Which of 15 crystals of two elements has a density of 2.953 g/cm³, within 0.300 g/cm³? The density is calculated for one candidate at a time with PET-OMat-S in UPET 0.3.1. The table below gives the known mean atomic mass of every candidate.

| candidate | mean atomic mass (u) |
|---|---|
| Si7Ge (P-43m) | 33.7 |
| WMo (Cmmm) | 139.9 |
| InPd3 (I4/mmm) | 108.5 |
| Li2Mg (Cmcm) | 12.7 |
| Si7Sn (P-43m) | 39.4 |
| Ga3Sn (Cm) | 82.0 |
| BaZn2 (Imma) | 89.4 |
| Bi2Se3 (R-3m) | 131.0 |
| Ge5Sn3 (Pmm2) | 89.9 |
| WO3 (P4/ncc) | 58.0 |
| Mo8N5 (P-4m2) | 64.4 |
| CuS (P6_3mc) | 47.8 |
| K4As3 (Cmcm) | 54.5 |
| HfO2 (I4/m) | 70.2 |
| RuTe2 (Pa-3) | 118.8 |

Within crystals of two elements, earlier results link a higher mean atomic mass to a higher density in most cases. This points the search to the next candidate. We begin with Mo8N5. Its density comes out as 9.235 g/cm³. The last value is too high. A lower mean atomic mass points to Li2Mg, at 12.7 u, which gives 1.039 g/cm³. Based on a straight line through the last two values, the target lies at a mean atomic mass of approximately 24.8 u. The closest candidate not yet calculated is Si7Ge, at 33.7 u, and its result is 2.691 g/cm³. The search stops here, since this crystal meets the requirement. It took three runs.